## Screening crystals that contain indium for a given minimum optical phonon frequency

The goal is a crystal with a minimum optical phonon frequency of 77.36 cm⁻¹. A deviation of up to 2.00 cm⁻¹ is accepted. There are 11 crystals that contain indium to choose from. We calculate them one by one with r2SCAN in VASP. The bulk modulus of each candidate is known from earlier calculations. The values are listed below.

| candidate | structure | bulk modulus (GPa) |
|---|---|---|
| In3SbAsP | Imm2 | 54 |
| AlInAs2 | P-4m2 | 67 |
| In2Ru | Fddd | 130 |
| AlIn3SbP3 | Amm2 | 64 |
| InBAsP | R3m | 84 |
| AlInAsP | P3m1 | 72 |
| Y2ScInN4 | P2/m | 180 |
| AlIn4As5 | I-4m2 | 61 |
| In4SbAs2P | P-42m | 54 |
| Sc5InN6 | P4/mmm | 202 |
| AlInAsP | Pmm2 | 73 |

Earlier work on crystals that contain indium shows a trend. A higher bulk modulus mostly comes with a higher minimum optical phonon frequency. The next candidate is chosen with this in mind. AlInAsP (P3m1) is calculated first. It gives 64.86 cm⁻¹. This is too low. So a crystal with a higher bulk modulus is next: InBAsP, with a bulk modulus of 84 GPa. It gives 76.61 cm⁻¹. The crystal matches the target within the tolerance. The search ends.